# Setting the mean nearest-neighbour distance of Mn2CoIr (C2/m) by adjusting the pressure

Using PET-OMat-S as run in UPET, calculations are performed for Mn2CoIr (C2/m) at several values of the pressure until its mean nearest-neighbour distance lies within 0.001 Å of 2.455 Å. It should be kept in mind that the runs are restricted to the settings 0, 2.5, 5 and 7.5 GPa.

The initial run is made at 5 GPa and gives 2.464 Å.

So far the value is too high. Since pressure usually brings the atoms closer together, the next setting should lie on the side that corrects this, and 7.5 GPa was chosen. It gave 2.455 Å. This is close enough to the target to end the search, which took two runs in total.